The target is a minimum direct gap of 2.295 eV ± 0.004 eV for Li2TaNbO6 (P4/m). The pressure is varied, and each setting is evaluated with PBEsol in VASP. Calculations are available only at 0, 2, 4, 6 and 8 GPa.

The search was started at 8 GPa, where a value of 2.250 eV was obtained. The first run was made at the extreme end of the available settings, and its result was too low. Only settings on one side therefore remain, and 6 GPa was taken next. It gave 2.271 eV. Joining the last two results by a straight line puts the target at roughly 3.7 GPa. At 4 GPa, the nearest available setting, the result was 2.294 eV. The required value of 2.295 eV is reproduced within the tolerance. No further settings were tried.